In this exercise, the transverse speed of sound of 14 crystals of three elements is calculated candidate by candidate with PET-OMAD-S in UPET, until one is found at 2.06 km/s within 0.09 km/s. For each candidate, the mean nearest-neighbour distance has already been calculated. The table gives these values.

| candidate | mean nearest-neighbour distance (Å) |
|---|---|
| Al8Cu3Ir (C222) | 2.5286 |
| NbWO5 (Pmc2_1) | 1.8393 |
| CsLuS2 (R-3m) | 2.8802 |
| YOs2Si2 (I4/mmm) | 2.5354 |
| ScAlN2 (P-4m2) | 1.9654 |
| CsLaS2 (R-3m) | 3.0489 |
| Ta2AlCu (Pmmm) | 2.7207 |
| ZnGaCu (Pmmm) | 2.4730 |
| Sc3BiN4 (C2/m) | 2.2118 |
| FeAsS (P2_1/c) | 2.2255 |
| Y4Bi3As (Pm-3m) | 3.0628 |
| In2SbP (R3m) | 2.6174 |
| HfAlPd2 (P6_3/mmc) | 2.6282 |
| ZrPtSi2 (Pmc2_1) | 2.5403 |

Among crystals of three elements, a larger mean nearest-neighbour distance has mostly gone together with a lower transverse speed of sound in earlier results. We use this tendency to choose among the candidates. The first candidate is Al8Cu3Ir. Its transverse speed of sound comes out as 2.21 km/s. Too high a value calls for a larger mean nearest-neighbour distance. The next candidate is In2SbP, at 2.6174 Å, and it yields 2.01 km/s. This meets the requirement, and the search is complete after two runs.